**Finding the biaxial strain in its plane that gives LaZrBr2 (single layer) a chosen film height**

We look for the biaxial strain in its plane that brings the film height of LaZrBr2 (single layer) to 6.621 Å, allowing a tolerance of 0.008 Å. The calculations use r2SCAN in GPAW. Calculations are available only at 0, +1.2, +2.4 and +3.6 %, so the answer has to be one of these settings.

We begin at 0 % and obtain 6.670 Å. The first run used a setting at the end of the available range, and its result was too high. Only settings on one side therefore remain, and the next to try is +1.2 %, which gives 6.619 Å. This is within the tolerance, so the search ends here.